Among 15 crystals that contain oxygen, one with a minimum direct gap of 8.844 eV, within 0.100 eV, was sought. Each candidate was calculated in turn with PBE0@PBE in GPAW. Relaxed structures were taken from prior PBEsol calculations. The mean atomic mass was available for all candidates before the search and is shown in the following table.

```json
[
  {"candidate": "ZrO2", "structure": "P4_2/mnm", "mean atomic mass (u)": 41},
  {"candidate": "IClO", "structure": "R-3", "mean atomic mass (u)": 59},
  {"candidate": "NbGaPb2O6", "structure": "P4/mmm", "mean atomic mass (u)": 67},
  {"candidate": "KBe2BO3F2", "structure": "R32", "mean atomic mass (u)": 17},
  {"candidate": "Li4SnO4", "structure": "P-1", "mean atomic mass (u)": 23},
  {"candidate": "Sr2CdTeO6", "structure": "C2/m", "mean atomic mass (u)": 51},
  {"candidate": "K2HgO2", "structure": "I4/mmm", "mean atomic mass (u)": 62},
  {"candidate": "La2CdSnO6", "structure": "P2_1/c", "mean atomic mass (u)": 60},
  {"candidate": "K3NbO8", "structure": "I-42m", "mean atomic mass (u)": 28},
  {"candidate": "Zr3HfO8", "structure": "P-4m2", "mean atomic mass (u)": 48},
  {"candidate": "NaReO4", "structure": "I4_1/a", "mean atomic mass (u)": 46},
  {"candidate": "Zr2GePbO6", "structure": "P4/mmm", "mean atomic mass (u)": 56},
  {"candidate": "BaZrAl2O6", "structure": "P4/mmm", "mean atomic mass (u)": 38},
  {"candidate": "Zr4HfO10", "structure": "I4/m", "mean atomic mass (u)": 47},
  {"candidate": "Ga3InO6", "structure": "R3", "mean atomic mass (u)": 42}
]
```

Among crystals that contain oxygen, a higher mean atomic mass mostly went with a smaller minimum direct gap in earlier results, and the search made use of this. First, NbGaPb2O6 was calculated, giving 3.352 eV. To raise the value, a lower mean atomic mass was needed. KBe2BO3F2, with a mean atomic mass of 17 u, came next and gave 8.837 eV. The search ended here, since this crystal was the one being looked for.